The goal is to find the strain along [0001] under uniaxial stress that brings the volume per atom of TaSi3C4 (P3m1) to 11.825 Å³, with a tolerance of 0.010 Å³. Each run is a GFN1-xTB calculation in tblite. Keep in mind that runs exist for -1.6, -0.8, 0, +0.8 and +1.6 % only.

The first run, at +1.6 %, gives 12.041 Å³. The current value is too high. We know that stretching a crystal usually gives it more volume. That points to +0.8 % as the next setting, and it gives 11.983 Å³. From a straight line through the last two points, the target should lie near -1.38 %. The closest setting we can use is -1.6 %, and there the result is 11.822 Å³. We are within the tolerance now, so the search stops here after three runs.